**Search of crystals that contain aluminium for a set value of band gap**

This section records a search among 12 crystals that contain aluminium for one with a band gap of 1.24 eV, with a tolerance of 0.10 eV. Candidates are calculated one after another with LDA using GPAW 26.7.0. Each structure had first been relaxed with r2SCAN.

The mean atomic mass of each candidate is already known and is listed below.

```
candidate	structure	mean atomic mass (u)
Al4AsP3	Amm2	34
Hf4AlGaPt2	Pmmm	150
Al4As3P	Cm	45
LaLuAl2O6	P4/mmm	46
AlB2N3	P3m1	15
Al2SiO5	P-1	20
Al2Ga2SbAs2P	Ama2	62
SrAlSnH	P3m1	59
AlB3P2N2	P3m1	19
Al2InSb3	Imm2	89
Al4RuOs	Pmc2_1	67
AlCu2Ag	R3m	65
```

For crystals that contain aluminium, previous results indicate that the mean atomic mass and the band gap tend to move in opposite directions, a higher mean atomic mass mostly accompanying a smaller band gap. The next candidate is chosen with this in mind.

Beginning with AlCu2Ag, the result is 0.00 eV.

The result is below the target, which points to a crystal with a lower mean atomic mass. Al4AsP3, whose mean atomic mass is 34 u, gives 1.27 eV.

The crystal sought has therefore been found, after two runs.